## Screening crystals that contain tin for a given effective electron mass

The question is which of 9 crystals that contain tin has an effective electron mass of 0.266 mₑ, within 0.010 mₑ. The effective electron mass was calculated for one candidate at a time, with optB86b-vdW in VASP. These values refer to structures relaxed beforehand with PBEsol. Earlier calculations provide the band gap for every candidate, as shown in the following table.

```json
[
  {"candidate": "Mg4SiGeSn2N8 (P1)", "band gap (eV)": 2.1},
  {"candidate": "Mg2SnS3 (Immm)", "band gap (eV)": 1.0},
  {"candidate": "Si3SnO8 (R3m)", "band gap (eV)": 3.2},
  {"candidate": "KLaSn2O6 (P4/mmm)", "band gap (eV)": 1.6},
  {"candidate": "Sn3O4 (P4_2/mbc)", "band gap (eV)": 1.4},
  {"candidate": "Sr2ZrSnO6 (C2/m)", "band gap (eV)": 4.0},
  {"candidate": "SiSn3O8 (Pmm2)", "band gap (eV)": 1.4},
  {"candidate": "Mg2SiSnN4 (Pc)", "band gap (eV)": 2.3},
  {"candidate": "SnC (P6_3mc)", "band gap (eV)": 0.9}
]
```

As a guide, earlier results for crystals that contain tin suggest that a larger band gap usually goes with a larger effective electron mass, and candidates are chosen on that basis. For the first candidate, Mg4SiGeSn2N8, the effective electron mass comes out as 0.238 mₑ. That is too low, so the next candidate should have a larger band gap: Mg2SiSnN4, at 2.3 eV. It gave 0.270 mₑ. With this result, the crystal sought has been found, after two runs.